**Adjusting biaxial strain in the (0001) plane to reach a target mean nearest-neighbour distance in SiC (P6_3mc)**

For SiC (P6_3mc), the biaxial strain in the (0001) plane is varied until the mean nearest-neighbour distance comes to 1.877 Å within 0.001 Å, with each run calculated by Tersoff in LAMMPS. Runs are possible only at the following settings: -1, 0, +1 and +2 %.

A first run at 0 % comes out at 1.871 Å.

So far the result is too low. It is known that stretching a crystal usually moves its atoms apart. Following this, the search moves to +1 % and obtains 1.874 Å.

Next, +2 % is chosen as the setting nearest to +2.0 %, where a straight line through the last two runs meets the target. It gives 1.877 Å.

This lies within the tolerance, so the search ends here.